A search was made for the thickness of a film with (10-10) faces at which the minimum direct gap of AlInCu2O4 (P-3m1) equals 0.96 eV to within 0.03 eV, using PBE+U+D3(BJ) as implemented in SIESTA. The atomic positions and cell shapes had been optimized beforehand with PBE. Only the settings 5.4, 8.1, 10.8 and 13.5 Å can be examined, as the runs are restricted to these values.

The first calculation, at 8.1 Å, gives 1.18 eV.

This is too high, and a single run does not show in which direction to move, so a second calculation is made at 13.5 Å. It gives 0.97 eV.

This is close enough to the target of 0.96 eV, and the search ended after two runs.